**RbGeI3 (R3m): dependence of the band gap on biaxial strain in the (10-10) plane**

The aim is to find the biaxial strain in the (10-10) plane at which the band gap of RbGeI3 (R3m) equals 0.37 eV to within 0.03 eV. Calculations were performed with HSEsol in VASP 6.6.1. Atomic positions and cell parameters were taken from earlier relaxations with PBEsol. Calculations are available only at -3, -1.5, 0, +1.5 and +3 %.

Starting at 0 %, the calculation gives 0.53 eV.

Too high. With only one run, the direction is unknown, so -1.5 % was tried next. The result is 0.37 eV. With this result inside the tolerance, the search is complete. It required two runs.